The aim is to find the pressure that brings the volume per atom of ScGa2InO6 (P3m1) to 11.44 Å³, to within 0.02 Å³. Calculations use PBEsol in VASP 6.6.1. The available settings are 0, 2, 4 and 6 GPa, and runs are limited to these.

First, at 0 GPa: 11.57 Å³.

So far the result is too high. Given that pressure lowers the volume per atom, 2 GPa is the natural next step, and it gives 11.44 Å³.

Since this falls within the tolerance, no further run is needed.